Calculations with r2SCAN+D3(BJ) in VASP 6.6.1 are used to find a suitable strain along [1-100] under uniaxial stress for HfTaSnTe6 (P3m1). The target is a volume per atom of 30.6 Å³. The tolerance is 0.1 Å³. Only the settings -3, -1.5, 0, +1.5 and +3 % are available for runs.

The first run is at 0 %. It gives 30.2 Å³.

The current value is too low. It is known that stretching a crystal usually gives it more volume. The search therefore moves to +1.5 %, which gives 30.4 Å³.

A straight line through the last two runs reaches the target at about +3.0 %. The nearest available setting is +3 %. The run at +3 % gives 30.6 Å³.

The target of 30.6 Å³ is reached within the tolerance. The search stops after three runs.